For NaLaZr2O6 (Pmma), we look for the biaxial strain in the (010) plane that brings the density to 5.025 g/cm³, allowing a deviation of 0.010 g/cm³, and we do so by running CHGNet 0.3.0 calculations in the chgnet package. The only settings at which we can run the calculation are 0, +1.2, +2.4 and +3.6 %.

The search opens with a run at +2.4 %, which gives 5.111 g/cm³.

So far the result is too high. Physics tells us that stretching a crystal usually lowers its density, and following that hint we move to +3.6 %, where the value comes out at 5.030 g/cm³. The result therefore lies close enough to the target of 5.025 g/cm³, and we stop after two runs.